For a set of 12 crystals of space group R-3m, the task is to find one with a volume per atom of 30.05 Å³, within 0.70 Å³. Candidates are calculated one by one with LDA in SIESTA.

The mean atomic mass is already known for each candidate and is listed in the table below.

```
candidate	mean atomic mass (u)
GaAlN2	31
ZnCdSe2	84
Zn2Ga3InO8	42
GaP	50
Pb4Sb2Te2S5	114
CdSn2As2	100
NiPd	83
Sb2TeSe2	106
Bi4Te3Se3	146
NaSn2As2	82
Ta2WB6	68
ZrCl	63
```

For crystals of space group R-3m, earlier results show that a higher mean atomic mass mostly goes with a larger volume per atom, and the choice of candidates followed this trend. The first calculation, for Pb4Sb2Te2S5, gives 26.43 Å³. Too low, so a crystal with a higher mean atomic mass is tried: Bi4Te3Se3, at 146 u, which gives 30.32 Å³. This is within the tolerance, and the search ended after two runs with this crystal.